# Searching crystals that contain nitrogen for a given formation energy

We want to find, among 15 crystals that contain nitrogen, one with a formation energy of −0.2980 eV/atom (within 0.0600 eV/atom). Each candidate is calculated in turn using N12 in VASP. The table below lists the mean atomic mass of each candidate, which is known in advance.

| candidate | structure | mean atomic mass (u) |
|---|---|---|
| GeN2 | Pa-3 | 34 |
| In6AsN5 | P31m | 69 |
| AlN | NiAs type | 20 |
| AlN | R3m | 20 |
| TaMo3N4 | P-3m1 | 66 |
| WMo3N4 | P-3m1 | 66 |
| ZrCrMoN3 | Imm2 | 47 |
| TiMo3N4 | P-3m1 | 49 |
| In6Sb3PN2 | Cm | 93 |
| ZrWMoN3 | Imm2 | 69 |
| AlGaInN3 | P3m1 | 42 |
| Ga6AsN5 | P31m | 47 |
| AlN | rock salt | 20 |
| AlN | wurtzite | 20 |
| VMo3N4 | P-3m1 | 49 |

Earlier results for crystals that contain nitrogen suggest that a higher mean atomic mass usually goes with a higher formation energy, and we use that to guide the choice. For the first calculation I took AlN (R3m). The result is −1.2524 eV/atom. This is too low. Going to a higher mean atomic mass leads to WMo3N4, at 66 u, which gives −0.3015 eV/atom. That is within tolerance, so this crystal is the answer to the search.